Which of the elemental crystals has the wanted elastic constant C11

This entry looks for an elastic constant C11 of 1151.30 GPa, to within 40.00 GPa, among 13 elemental crystals, calculating one candidate at a time with GFN1-xTB in tblite.

Known mean nearest-neighbour distances of the candidates, taken from earlier calculations:

| candidate | structure | mean nearest-neighbour distance (Å) |
|---|---|---|
| Ti | hcp | 2.96 |
| C | diamond | 1.53 |
| Ru | fcc | 2.71 |
| W | bcc | 2.81 |
| Nb | bcc | 2.92 |
| Ag | bcc | 2.91 |
| C | R-3m | 1.42 |
| Pd | P6_3/mmc | 2.80 |
| Pd | hcp | 2.76 |
| Rh | hcp | 2.71 |
| Sn | diamond | 2.82 |
| Ge | P4_32_12 | 2.51 |
| C | I4/mmm | 1.52 |

Earlier results for elemental crystals show that those with a larger mean nearest-neighbour distance mostly have a lower elastic constant C11. This guides the choice among the candidates.

Starting with W, the result is 429.14 GPa.

Too low. Next is C (diamond), which has a smaller mean nearest-neighbour distance (1.53 Å), giving 1067.94 GPa.

With the value too low, C (R-3m) comes next for its smaller mean nearest-neighbour distance of 1.42 Å, and it gives 1169.02 GPa.

That matches the target within tolerance, and the search ends with this crystal.